The target was an in-plane stress of -1.5 GPa, within 0.2 GPa, for Si2Ge (I-4m2), to be reached by choosing the biaxial strain in the (001) plane. The calculations were done with PBEsol in GPAW 26.7.0. Runs were possible only at -1, -0.5, +0.5 and +1 %.

The first run, at +1 %, gave 1.5 GPa. The last value was too high. The next setting, -0.5 %, was taken from the side indicated by the fact that more stretching needs more tensile stress, and the run gave -0.8 GPa.

The straight line through the two latest points met the target at about -0.96 %. At -1 %, the nearest available setting, the result was -1.6 GPa. Since this lay within the tolerance, the search was complete.